The question is which of 15 crystals of space group R3m that contain nickel has a Fermi velocity of 2.256 ×10⁵ m/s, within 0.100 ×10⁵ m/s. The Fermi velocity is calculated for one candidate at a time with PBE in VASP 6.6.1. The table below lists the volume per atom for each candidate, taken from earlier calculations.

```
candidate  volume per atom (Å³)
Ni2PBr                     18.4
AlCoNi2                    11.6
Al2NiCu                    13.6
Co2NiRu                    11.8
Al2CoNi                    13.0
NiAgAsCl                   18.7
CoNi2Pd                    12.2
NiAg2Ru                    15.0
NiSnAs2                    23.5
CoNi2Pt                    12.4
FeNi2Pt                    12.6
VNiF                       11.6
NiCu2Ru                    12.3
NiAgAsBr                   20.3
Fe2CoNi                    11.4
```

Among crystals of space group R3m that contain nickel, a larger volume per atom has mostly gone with a higher Fermi velocity in earlier results. The choice of candidates follows this trend.

A first calculation, for Ni2PBr, yields a Fermi velocity of 2.764 ×10⁵ m/s.

Since the result is above the target, the next candidate has a smaller volume per atom. The choice is NiAg2Ru (15.0 Å³), which gives 3.262 ×10⁵ m/s.

Moving away from the target, the result for NiAg2Ru goes against the rule of thumb, and the volume per atom is evidently not all that counts. The search goes on. With the result too high, Fe2CoNi is chosen for its smaller volume per atom of 11.4 Å³. It yields 2.324 ×10⁵ m/s.

This crystal is the one the search was looking for, found after three runs.